For Pd2Ru3Si3Ge2 (Cmmm) we search for the pressure that gives a volume per atom of 13.571 Å³ within 0.010 Å³. Each run is a MACE-MPA-0 calculation in MACE. Calculations can be done at 0, 1.5, 3 and 4.5 GPa, and at no other setting.

Our first setting is 0 GPa. It gives 13.678 Å³. Our last value was too high, and since pressure lowers the volume per atom, we know where to look next. The run at 1.5 GPa gives 13.576 Å³. Target reached: 1.5 GPa gives 13.576 Å³, close enough to 13.571 Å³.